## Finding the biaxial strain in its plane at which MoTeSe (single layer) reaches a target mean nearest-neighbour distance

We want a mean nearest-neighbour distance of 2.5905 Å for MoTeSe (single layer), within 0.0010 Å. The setting to change is the biaxial strain in its plane. All runs are PBEsol calculations in GPAW 26.7.0. The available settings are 0, +1.2, +2.4 and +3.6 %. Runs at any other setting are not possible.

Our first calculation is at +3.6 %. It yields 2.5979 Å. So far the result is too high. Because stretching a crystal usually moves its atoms apart, the next setting is +2.4 %. It gives 2.5901 Å. The value matches 2.5905 Å within the tolerance, and no further run is needed.